We searched for the biaxial strain in the (001) plane that brings the in-plane stress of CaMnFeP2 (I-4m2) to −2.2 GPa within 0.5 GPa, using PBE in VASP 6.6.1. Runs are available only at -2, -1, +1 and +2 %.

The first run, at +1 %, gives 2.6 GPa. Because more stretching needs more tensile stress, a result that is too high points to −2 %. That run gives −4.9 GPa.

From a straight line through the last two runs, the estimate is −0.9 %. The run at −1 %, nearest to it, gives −2.5 GPa. The target, −2.2 GPa, is met within tolerance, and the search ends.